The question was at which biaxial strain in the (110) plane the band gap of SnO2 (rutile) would reach 0.6 eV, within 0.1 eV. Calculations with LDA in FLEUR were used to answer it. The atomic positions and cells had been relaxed with r2SCAN before the present calculations were made. Only the settings -2, -1, 0, +1 and +2 % were open to calculation.

At -2 %, the first calculation yielded 1.3 eV. The first run used the extreme setting at one end of the available range, and its value was already too high. Only settings on one side of it could therefore bring the value down, and the next run used -1 %, which gave 1.1 eV. The value had moved the right way but not far enough. The next run was made further along, at 0 %, and gave 0.9 eV.

The change had been in the right direction but too small. A run further on, at +1 %, gave 0.8 eV. By a linear estimate through the last two points, the target lay at about +3.0 %. At +2 %, the nearest setting that could be used, the result was 0.6 eV. The result was therefore close enough to the target of 0.6 eV, and no further runs were made.